## The biaxial strain in the (100) plane at which Li3PO4 (Pmn2_1) reaches a given density

We look for the biaxial strain in the (100) plane that brings the density of Li3PO4 (Pmn2_1) to 2.517 g/cm³. A deviation of 0.005 g/cm³ is allowed. The method is PET-MAD-S 1.6, in UPET 0.3.1. The available settings are -1.5, -0.75, 0, +0.75 and +1.5 %, and no others.

First run: +1.5 %. Result: 2.465 g/cm³.

The current value is too low. Physics tells us that stretching a crystal usually lowers its density. This points to 0 %, which gives 2.515 g/cm³. The run at 0 % gives 2.515 g/cm³, which meets the target of 2.517 g/cm³.